To find where the mean nearest-neighbour distance of SiSnC2 (R3m) comes to 1.9698 Å, within 0.0030 Å, we vary the share of Si replaced by Ge and calculate each setting with PBE in the unnamed code. We can compute the crystal only at 0, 33.3, 66.7 and 100 %.

The search opens at 100 % with a result of 2.0421 Å. No setting lies past the first one, and that first run gives a value that is too high. The search therefore turns to the remaining side and tries 33.3 %, which produces 1.9751 Å. The last step went the right way but not far enough, so we move on to 0 %. It gives 1.9616 Å. Between 0 % and 33.3 %, which are adjacent settings, the result passes through 1.9698 Å somewhere, but neither setting lands close enough. 33.3 % gets nearest, at 1.9751 Å. A straight-line estimate places the crossing at about 20 %.